Finding the biaxial strain in the (001) plane at which CeO2 (fluorite) attains a chosen volume per atom

The aim here is to find at which biaxial strain in the (001) plane the volume per atom of CeO2 (fluorite) comes to 13.68 Å³, within 0.02 Å³. I answer this with PBEsol calculations in CP2K 2026.2. Calculations can be carried out only at the following settings: 0, +0.75, +1.5 and +2.25 %.

My first run used 0 % and gave a value of 13.25 Å³. The value obtained so far was too low. Since stretching a crystal usually gives it more volume, I chose +0.75 % as the next setting, which gave 13.39 Å³. A linear estimate from the last two runs places the target near +2.30 %. I therefore ran at +2.25 %, the closest setting available, and obtained 13.67 Å³. This lies within the tolerance around the target of 13.68 Å³, so I ended the search after three runs.